## Matching a wanted volume per atom across crystals of space group P6_3/mcm

Which of 10 crystals of space group P6_3/mcm has a volume per atom of 21.4 Å³, within 0.5 Å³? The volume per atom is calculated with PBE in VASP, one candidate at a time. For all candidates, the mean atomic mass is known in advance:

| candidate | mean atomic mass (u) |
|---|---|
| Cr5Si3B | 39.45 |
| Dy3CoBi5 | 176.81 |
| Zr3Ti2NiSb3 | 88.15 |
| Zr5Ni3B | 71.45 |
| Ru5Si3 | 73.70 |
| Ba6GaN5 | 80.31 |
| Hf5Si3 | 122.09 |
| Zr3V2Ge3 | 74.18 |
| Zr2In3Fe3Sn | 90.35 |
| Er5CoSn3 | 139.04 |

Earlier results for crystals of space group P6_3/mcm show that those with a higher mean atomic mass mostly have a larger volume per atom. This guides the choice of the next candidate.

First comes Ba6GaN5, whose volume per atom is 25.1 Å³. The value exceeds the target. A crystal with a lower mean atomic mass is next, Cr5Si3B with 39.45 u, and it gives 11.1 Å³. A straight line through the last two results puts the target at a mean atomic mass of about 69.51 u. Of the remaining candidates, Zr5Ni3B comes nearest, at 71.45 u, and gives 16.8 Å³. This is too low, so the next candidate has a higher mean atomic mass: Zr3V2Ge3, at 74.18 u. It gives 17.4 Å³. The search ends without a match. From the results so far and the rule that guided the search, the wanted crystal should have a mean atomic mass between 74.18 u and 80.31 u. None of the untried candidates falls in that range. The closest result is that of Ba6GaN5, with 25.1 Å³.